Which share of S replaced by Se gives PbS (rock salt) a maximum zone-centre vibration frequency of 69.4 cm⁻¹ within 1.0 cm⁻¹? Calculations with SevenNet-0 in SevenNet 0.13.0 answer this. Calculations are available only at 0, 25, 50, 75 and 100 %.

The first run, at 75 %, gives 58.8 cm⁻¹. The result falls short of the target. A run at 100 % shows which way to move, giving 47.9 cm⁻¹. A straight line through the last two results puts the target near 51 %. We run the nearest available setting, 50 %, and get 69.3 cm⁻¹. The tolerance is met, and the search concludes.